Runs with rev-vdW-DF2 in VASP 6.6.1 are used to find the biaxial strain in the (0001) plane at which GeBi4Te7 (P-3m1) has a mean nearest-neighbour distance of 3.0817 Å, to within 0.0020 Å. Calculations are available only at the following settings: 0, +1, +2 and +3 %.

At +3 %, the first run yields 3.1135 Å. As the result to date is too high, and because stretching a crystal usually moves its atoms apart, the search moves to +2 %. This gives 3.1031 Å.

Drawing a straight line through the last two results gives about -0.1 % for the target. The run is made at 0 %, the nearest available setting, and yields 3.0825 Å. This value is acceptable, being within the tolerance, and the search concludes with three runs in all.